## Matching a wanted effective hole mass within crystals of space group I-42m

Among 10 crystals of space group I-42m, we look for one with an effective hole mass of 0.174 mₑ, within 0.020 mₑ. Each candidate is calculated in turn with HSE06 in VASP.

For each candidate, the band gap is already known from previous calculations:

| candidate | band gap (eV) |
|---|---|
| GaCd2AgS4 | 2.12 |
| GaAgHg2Se4 | 0.58 |
| CdCu2SnS4 | 1.23 |
| Mg2InCuS4 | 2.49 |
| Zn2GaCuS4 | 2.61 |
| GaCd2AuS4 | 1.45 |
| GaCd2CuS4 | 1.92 |
| InCd2CuS4 | 1.52 |
| LiMg2AlSe4 | 3.87 |
| AgAu2PSe4 | 0.42 |

Previous work on crystals of space group I-42m shows that their band gaps and effective hole masses mostly increase together, which guides the selection.

1. The calculation for CdCu2SnS4, the first candidate, gives 0.381 mₑ.
2. To lower the result, we choose AgAu2PSe4, whose band gap of 0.42 eV is smaller. The calculation gives 0.130 mₑ.
3. A straight line through the last two results puts the target at a band gap of about 0.56 eV. Of the remaining candidates, GaAgHg2Se4 comes nearest, with 0.58 eV, and it gives 0.182 mₑ.

Its value matches the target of 0.174 mₑ within the tolerance, so this is the crystal the search looked for.